This search asks which pressure gives FeCoNiPt (Pmmm) a density of 12.43 g/cm³, within 0.02 g/cm³. The calculations are done with PBE in VASP 6.6.1. Runs can be done at 0, 1.5, 3, 4.5 and 6 GPa, but not at any setting in between or beyond.

At 0 GPa, the first result is 12.30 g/cm³. The value we have is too low, and we know that pressure raises the density. That points us to 1.5 GPa. This run gives 12.39 g/cm³.

We are getting closer but are not there yet. A run further on, at 3 GPa, gives 12.48 g/cm³. No setting hits the target. The target of 12.43 g/cm³ lies between the results for 1.5 GPa and 3 GPa, which are neighbouring settings, but neither is close enough. The nearest is 1.5 GPa with 12.39 g/cm³. A straight line between the two results reaches the target at about 2.2 GPa.